# Finding a crystal of the desired minimum direct gap among crystals that contain phosphorus

The search covered 8 crystals that contain phosphorus, and the aim was a minimum direct gap of 1.498 eV, within 0.030 eV. The minimum direct gap was obtained for each candidate in turn with AM05 in ABINIT.

Before the search, the mean atomic mass of every candidate was available. These values are listed in the table that follows.

| candidate | structure | mean atomic mass (u) |
|---|---|---|
| BP | zinc blende | 20.89 |
| InBSbP | P3m1 | 69.59 |
| Al5As2P3 | I-4m2 | 37.77 |
| Ga2AsP | P-4m2 | 61.34 |
| GaBSbP | P3m1 | 58.32 |
| AlBSbP | P3m1 | 47.63 |
| Al3AsP2 | Imm2 | 36.30 |
| Li2P2C | I4/mmm | 17.57 |

In choosing among the candidates, use was made of earlier results for crystals that contain phosphorus: those with a higher mean atomic mass had mostly shown a smaller minimum direct gap. A first calculation, for Ga2AsP, gave a minimum direct gap of 1.073 eV. As the value was below the target, AlBSbP was calculated next, having a lower mean atomic mass, 47.63 u. It gave 1.144 eV. This was too low, so a crystal with a lower mean atomic mass was taken next: Al5As2P3, whose mean atomic mass was 37.77 u. It gave 1.502 eV. The crystal examined last was accordingly the one being looked for.